Finding the share of Se replaced by Te at which GaIn3Se4 (single layer) has the required lattice parameter b

This section looks for the share of Se replaced by Te at which the lattice parameter b of GaIn3Se4 (single layer) is 7.1732 Å, within 0.0200 Å. All runs use PBEsol in GPAW. Calculations can be carried out only at the following settings: 0, 25, 50, 75 and 100 %.

Starting at 25 %, the result is 6.9193 Å. Since the value is too low and a single run gives no direction, a second run follows at 50 %, giving 7.0348 Å. The last two runs, joined by a straight line, put the target near 80 %. 75 % is the closest available setting and gives 7.1697 Å. This meets the target of 7.1732 Å within the tolerance, and no further runs are needed after three runs.